**The biaxial strain in the (010) plane at which Sb2O3 (Pccn) reaches a desired band gap**

We look for the biaxial strain in the (010) plane that brings the band gap of Sb2O3 (Pccn) to 2.05 eV, within 0.01 eV, using PBEsol calculations in Quantum ESPRESSO. We can compute the crystal only at -0.5, 0, +0.5 and +1 %.

At 0 %, the calculation returns 1.96 eV.

Too low. To find the direction, we add a run at +1 % and obtain 2.05 eV.

This one is within the tolerance, and the search finishes.